# Finding the biaxial strain in the (0001) plane that gives MoN (P6_3mc) a target mean nearest-neighbour distance

Runs with r2SCAN in VASP 6.6.1 are to find the biaxial strain in the (0001) plane at which the mean nearest-neighbour distance of MoN (P6_3mc) is 2.149 Å, within 0.001 Å. Only -1.5, -0.75, 0, +0.75 and +1.5 % are available as settings.

First run at 0 %: 2.143 Å. The value is too low. Since stretching a crystal usually moves its atoms apart, the next setting is +1.5 %, which gives 2.150 Å.

Done: +1.5 % gives 2.150 Å, close enough to 2.149 Å, in two runs. Interpolated between the runs, the setting for exactly 2.149 Å is about +1.286 %.